The pressure that gives Ta2O5 (C2/c) a chosen volume per atom

For Ta2O5 (C2/c), the volume per atom depends on pressure. The aim is a value of 11.51 Å³, within 0.03 Å³. The calculations are done with r2SCAN in VASP. The settings at which a calculation may be performed are restricted to 0, 2, 4 and 6 GPa.

A first calculation at 2 GPa gives 11.85 Å³. So far the result was too high. It is known that pressure lowers the volume per atom. That pointed to 4 GPa as the next setting. The run gave 11.68 Å³.

Draw a straight line through the last two results. It meets the target near 6.0 GPa. The closest setting is 6 GPa, which gives 11.52 Å³. This is within the tolerance. The search ends here.